Which of 13 crystals of space group F-43m that contain copper has a density of 7.3 g/cm³, within 0.2 g/cm³? To find out, I calculated the density for one candidate at a time. I used MACE-MPA-0 in MACE. Each candidate has a known mean atomic mass. These values are given below.

| candidate | mean atomic mass (u) |
|---|---|
| FeCuRh4S8 | 56.25 |
| Li2CuSb | 49.80 |
| CoCuRh4O8 | 47.29 |
| InCuAgPd | 98.16 |
| AlCu2Mo | 62.51 |
| RbKInCuCl6 | 51.56 |
| ZrNi4Cu | 64.92 |
| NbAlCuPt | 94.63 |
| AlNiCuRh | 63.03 |
| AlCoCuRu | 62.63 |
| AlCoCuIr | 85.42 |
| BaInCuH6 | 35.75 |
| InCuIr4O8 | 76.80 |

The choice of candidate follows earlier results. For crystals of space group F-43m that contain copper, the mean atomic mass and the density mostly rise together.

I started with AlCoCuRu. The calculation gives 8.2 g/cm³. The last result is above the target. So I looked for a lower mean atomic mass. FeCuRh4S8 has a mean atomic mass of 56.25 u and gives 5.7 g/cm³. The last two results define a straight line. On this line, the target lies at a mean atomic mass of about 60.33 u. The next candidate is AlCu2Mo, with 62.51 u. It gives 7.7 g/cm³. After three runs, no matching crystal was found. The search rule and the earlier results set the expected mean atomic mass between 56.25 u and 62.51 u. However, no untried candidate has a mean atomic mass in this interval. The nearest result belongs to AlCu2Mo, with a value of 7.7 g/cm³.